Among 10 crystals that contain silver, we are looking for one whose Fermi velocity is 3.346 ×10⁵ m/s, to within 0.200 ×10⁵ m/s. Each candidate is calculated in turn with PBE in GPAW. The structures used here come from an earlier relaxation with PBEsol.

The table below lists the mean atomic mass of each candidate, which is already known.

```
candidate	mean atomic mass (u)
Cu2AgPt (C2/m)	107.5
Co2AgIr (P4/mmm)	104.5
TiCo2Ag (P4/mmm)	68.4
NiAgPI (R3m)	81.1
CuAgRu (I4mm)	90.8
Ti2CuAg (P4mm)	66.8
CuAgSn2 (Pmm2)	102.2
AgPt (NiAs type)	151.5
Zr2Ag (I4/mmm)	96.8
CuAgSn2 (P-3m1)	102.2
```

Among crystals that contain silver, a higher mean atomic mass usually goes with a higher Fermi velocity, according to earlier results. This helps us decide which candidate to try next.

Our first calculation is for Cu2AgPt, with a result of 7.185 ×10⁵ m/s. The result is above the target. We therefore move to a lower mean atomic mass and try NiAgPI (81.1 u), which gives 3.328 ×10⁵ m/s. This is the crystal we were looking for.